Among 12 crystals that contain lithium, the search is for a crystal with a density of 1.85 g/cm³, allowing 0.10 g/cm³. Each candidate's density is computed in turn with PBE in VASP.

The candidates are listed below together with their mean atomic mass, which is known beforehand.

\begin{tabular}{lr}
\hline
candidate & mean atomic mass (u) \\
\hline
Li3H2 (P4/mbm) & 4.6 \\
Li3SiS2 (R-3m) & 18.8 \\
LiTaS3 (cubic perovskite) & 56.8 \\
LiSi2 (C2/m) & 21.0 \\
LiBe3 (P6\_3/mmc) & 8.5 \\
LiH5 (P6mm) & 2.0 \\
Li4TmGe (P1) & 44.9 \\
LiMo2 (Pmma) & 66.3 \\
LiNbO3 (P6/mmm) & 29.6 \\
Li3V (Cu3Au type) & 17.9 \\
LiP2 (P6\_422) & 23.0 \\
Li2AlH5 (P3m1) & 5.7 \\
\hline
\end{tabular}

In crystals that contain lithium, as earlier calculations show, a higher mean atomic mass mostly coincides with a higher density. The search takes this tendency as its guide.

Beginning with LiNbO3, the density is found to be 2.93 g/cm³. With the value above the target, Li3V is chosen for its lower mean atomic mass of 17.9 u. Its result is 1.74 g/cm³. Linear estimation gives a mean atomic mass of about 19.0 u for the target. Among the candidates left, Li3SiS2 lies nearest at 18.8 u, and its result is 1.32 g/cm³. With Li3SiS2, the value moved in the wrong direction, a reminder that the mean atomic mass is only a rough guide. The search proceeds. Since the value is too low, the next candidate should have a higher mean atomic mass. LiP2, with 23.0 u, gives 2.25 g/cm³. A linear estimate from the last two results gives a mean atomic mass of about 21.2 u. LiSi2 is nearest among those left. Its mean atomic mass is 21.0 u, and it gives 1.88 g/cm³. This crystal is therefore the one sought, and the search ends here.